The task for BN (P6_3/mmc) is to find the biaxial strain in the (0001) plane that brings its in-plane stress to −4.90 GPa, within 1.00 GPa, using rVV10 calculations in VASP. Only -1, -0.5, +0.5 and +1 % are available as settings for the runs.

Starting point +1 % yields 10.03 GPa. With the value too high and the fact that more stretching needs more tensile stress, −0.5 % is the next setting to run. It yields −5.41 GPa. Close enough to −4.90 GPa. Done after two runs.